This search concerns BiO2 (C2/c) and its band gap. The target is 1.49 eV, with a tolerance of 0.01 eV. The setting to vary is the biaxial strain in the (001) plane, and the runs use r2SCAN in VASP 6.6.1. The only settings that can be computed are 0, +1, +2 and +3 %.

The first setting tried is 0 %. The calculation gives 1.57 eV. With the starting setting at the edge of what is available and its result above the target, the search can only proceed in one direction. It moves to +1 %, where the calculation returns 1.49 eV. The result lies within the tolerance. The search took two runs in total.